The question is which of 13 single layers has a minimum direct gap of 1.587 eV within 0.070 eV. To answer it, we calculate the minimum direct gap with rev-vdW-DF2 in Quantum ESPRESSO, taking the candidates one by one.

Before starting, we list the mean nearest-neighbour distance of each candidate, which is known from earlier calculations.

| candidate | mean nearest-neighbour distance (Å) |
|---|---|
| InSe | 2.672 |
| Sc2Te2Se | 2.828 |
| Ge4SeS3 | 2.453 |
| ZnGeCl6 | 2.347 |
| ZrSnF6 | 2.075 |
| Ge2Sb4Te7Se | 2.935 |
| Ge2Sb2S5 | 2.689 |
| Sc2Ge2Se5 | 2.717 |
| ZrSe2 | 2.695 |
| W2SeS3 | 2.434 |
| Mo4Se5S3 | 2.459 |
| MoS2 | 2.408 |
| Mo2Te3Se | 2.638 |

Within single layers, earlier results show that a smaller minimum direct gap is mostly found together with a larger mean nearest-neighbour distance, and we let this guide the choice. We start with ZrSnF6, whose minimum direct gap comes out as 4.935 eV. Since the result is too high, Sc2Ge2Se5 comes next. Its mean nearest-neighbour distance of 2.717 Å is larger. The calculation gives 1.009 eV. The straight line through the two most recent results reaches the target at a mean nearest-neighbour distance of about 2.622 Å. Choosing the nearest remaining crystal, Mo2Te3Se with 2.638 Å, we find 1.145 eV. By a linear estimate from the last two results, the target should lie at a mean nearest-neighbour distance of about 2.381 Å. The candidate left that comes nearest is MoS2, with 2.408 Å, and its result is 1.744 eV. A linear estimate from the last two results places the target near a mean nearest-neighbour distance of 2.468 Å. Among those left, Mo4Se5S3 comes closest with 2.459 Å, and the calculation gives 1.576 eV. That falls within the tolerance, so the search ends here with this crystal after five runs.